## Selecting from crystals that contain bromine by band gap

Which of 14 crystals that contain bromine has a band gap of 1.631 eV, within 0.200 eV? We calculate the band gap one candidate at a time with WC in PySCF. The structures come from a prior relaxation with PBEsol.

We start from the known mean atomic mass of all candidates:

```
candidate	mean atomic mass (u)
LaYBr6 (P-6)	88.41
KBr (CsCl type)	59.50
Rb2IBr (P4/mmm)	94.44
KBr (P6_3/mmc)	59.50
Cs2InAgBrCl5 (I4mm)	74.57
LaYBr3Cl3 (P-6)	71.73
NdBi2BrO4 (P4/mmm)	88.26
Cs2AgAsBr6 (P4/mmm)	92.80
Cs2InAgBr3Cl3 (Fmm2)	83.46
Cs2CuAsBr6 (P4/mmm)	88.37
KBr (zinc blende)	59.50
Cs2LiAsBr6 (P4/mmm)	82.71
K4Br3Cl (Im-3m)	53.94
CsPbBrCl2 (P4/mmm)	98.18
```

We let earlier results guide the choice: for crystals that contain bromine, the band gap is mostly smaller where the mean atomic mass is higher. The search begins with Rb2IBr and obtains 3.949 eV. Too high, so we turn to a higher mean atomic mass and pick CsPbBrCl2 (98.18 u). The result is 1.596 eV. This meets the target 1.631 eV, so this crystal is the one we look for. The search ends after two runs.